The volume per atom of crystals that contain zinc and the choice of a candidate

Which of 12 crystals that contain zinc has a volume per atom of 9.41 Å³, within 0.80 Å³? The volume per atom is calculated with PW91 in GPAW, one candidate at a time. The mean atomic mass is already known for each candidate and is listed below.

| candidate | mean atomic mass (u) |
|---|---|
| ZnAu (CsCl type) | 131.18 |
| LiZnN (half-Heusler) | 28.78 |
| ZnCdTe2 (P-4m2) | 108.25 |
| ZnCd3Se4 (P3m1) | 89.81 |
| ZnTe (wurtzite) | 96.49 |
| ZnTe (zinc blende) | 96.49 |
| LiZn2Ni (Heusler) | 49.10 |
| ZnBe4Cu (F-43m) | 27.50 |
| Zn3CdSe4 (Amm2) | 78.05 |
| LaZn (CsCl type) | 102.14 |
| ZnBe4Ag (F-43m) | 34.88 |
| ZnSe (zinc blende) | 72.18 |

Earlier results for crystals that contain zinc show that those with a higher mean atomic mass mostly have a larger volume per atom. This guides the choice of candidates.

Starting with ZnCdTe2, the result is 32.37 Å³.

As the value is above the target, ZnBe4Cu is tried next, having a lower mean atomic mass (27.50 u). It yields 9.49 Å³.

This crystal fulfils the requirement. No further candidates are examined.